**Finding the uniaxial strain along x that gives Sc (hcp) a target shortest interatomic distance**

The task is to find the uniaxial strain along x at which Sc (hcp) has a shortest interatomic distance of 3.154 Å, to within 0.002 Å. The calculations use PBEsol in the unnamed code. Our choice is restricted to -3, -2.5, -1.5, 0 and +2.5 %, because these are the only settings at which a run can be done.

At 0 %, the starting point, the result is 3.177 Å. The current value is too high, and since stretching a crystal usually moves its atoms apart, we choose -1.5 % for the next run. It yields 3.166 Å. A straight line through the last two runs reaches the target at about -3.14 %. The nearest setting available is -3 %, and it gives 3.155 Å. With this, we are within the tolerance of the target, and no further runs are needed.